I looked for the strain along [001] under uniaxial stress at which Sr2TaGaO6 (I4/m) has a mean nearest-neighbour distance of 2.0808 Å, allowing 0.0010 Å either way, and used PBEsol in VASP for every run. The settings are limited to -3, -2, -1 and 0 %, so any run has to use one of them.

The first run, at 0 %, gave 2.1061 Å. At this point the result was too high. It is known that stretching a crystal usually moves its atoms apart, and that told me which side to search on. The next setting was -1 %, with a result of 2.0986 Å. Following a straight line through the last two runs leads to about -3.4 %. The nearest available setting, -3 %, gave 2.0806 Å. Since this lies within the tolerance, no further runs were needed. The search took three runs in total.